Among 13 point defects in crystals that contain nitrogen, we search for one with a maximum gap near the Fermi level of 4.648 eV within 0.200 eV, calculating each candidate separately with r2SCAN in VASP. For each candidate, the distance to the site's neighbours was already available from earlier calculations:

```
candidate  crystal structure                      defect  mean distance to neighbours (Å)
SiGe4SnN8               C2/m                     6.25% C                             2.04
ScN                 P6_3/mmc  Sb-doped, cell of 32 atoms                             2.53
YScAlInN4                 Cm   O-doped, cell of 32 atoms                             2.34
InN              zinc blende                    6.25% Zr                             2.09
CuCSN                 P6_3mc  Zn-doped, cell of 32 atoms                             1.99
YScAlN3                   Cm  Zr-doped, cell of 24 atoms                             2.26
Mg3WN4                Pmn2_1   V-doped, cell of 32 atoms                             1.81
Ge2SiN4                I-42d  In-doped, cell of 28 atoms                             2.07
NaCNO                    R3m  Mg-doped, cell of 32 atoms                             2.16
GaBN2                   P3m1  Pb-doped, cell of 48 atoms                             2.16
Ga5InN6                   R3                      10% Zn                             2.01
Y3Sc4N7                 C2/m                     14.3% O                             2.38
BaSi6N8O                Imm2  Al-doped, cell of 32 atoms                             1.79
```

For point defects in crystals that contain nitrogen, earlier results show that a larger distance to the site's neighbours mostly goes with a smaller maximum gap near the Fermi level, and the choice of candidates followed this trend.

The first candidate is Pb-doped GaBN2, and its maximum gap near the Fermi level comes out as 0.874 eV. This is too low, so a crystal with a smaller distance to the site's neighbours is next: Al-doped BaSi6N8O, whose distance to the site's neighbours is 1.79 Å. It gives 4.508 eV. The result matches the target of 4.648 eV within the tolerance, so this crystal is the one sought.